This section looks for the thickness of a film with (11-20) faces that gives AlGaAsN (P3m1) an ionisation energy of 5.227 eV, allowing a tolerance of 0.020 eV. The calculations were carried out with r2SCAN in the unnamed plane-wave code. It should be said that runs could only be carried out at 5.4, 7.2, 9 and 10.8 Å, and no intermediate settings were considered.

The search began with a run at 10.8 Å, giving 4.836 eV. The first run used the setting at one end of the available range, and the value it gave was too low. This meant that only the settings on one side of it were left to try, so the next run used 9 Å, which gave 4.956 eV. The change was in the right direction but too small, so a run was made further along at 5.4 Å, giving 5.334 eV. Since the target falls between the values at 5.4 Å and 9 Å, I tried 7.2 Å, which lies between them, and it gives 5.222 eV. This lies close enough to the target of 5.227 eV, and the search was therefore stopped after four runs.